### Screening crystals of space group I-4m2 for a target minimum optical phonon frequency

We search 13 crystals of space group I-4m2 for one with a minimum optical phonon frequency of 65 cm⁻¹ to within 5 cm⁻¹, computing each candidate in turn with r2SCAN in the unnamed code. The candidates and their volume per atom, as obtained in earlier calculations, are:

\begin{tabular}{lr}
\hline
candidate & volume per atom (Å³) \\
\hline
AlCuRu2 & 13.1 \\
SnPb & 30.0 \\
TiTaNb2C4 & 11.0 \\
MgHg4Te5 & 35.2 \\
Ge4C & 17.9 \\
ZrGeO4 & 12.4 \\
Ti2Mo2CN & 12.6 \\
Ti2SiGeO8 & 10.1 \\
Ga3BiAs2 & 25.6 \\
LaTaSi2O8 & 11.8 \\
MgZn4S5 & 20.2 \\
MgZn4O5 & 11.8 \\
TiGeO4 & 11.0 \\
\hline
\end{tabular}

Among crystals of space group I-4m2, previous calculations indicate that those with a larger volume per atom tend to have a lower minimum optical phonon frequency. The search uses this trend.

1. First, LaTaSi2O8 is calculated, yielding 96 cm⁻¹.
2. The value is too high. Next comes AlCuRu2, with a larger volume per atom of 13.1 Å³, giving 149 cm⁻¹.
3. Against expectation, the value for AlCuRu2 moved away from the target, showing that volume per atom is not all that counts. Since the value lies above the target, we choose Ga3BiAs2, a crystal with a larger volume per atom (25.6 Å³). It returns 46 cm⁻¹.
4. To raise the result, the search moves to a smaller volume per atom with MgZn4S5 (20.2 Å³), which gives 64 cm⁻¹.

With the target of 65 cm⁻¹ met, this crystal is the one sought, found after four runs.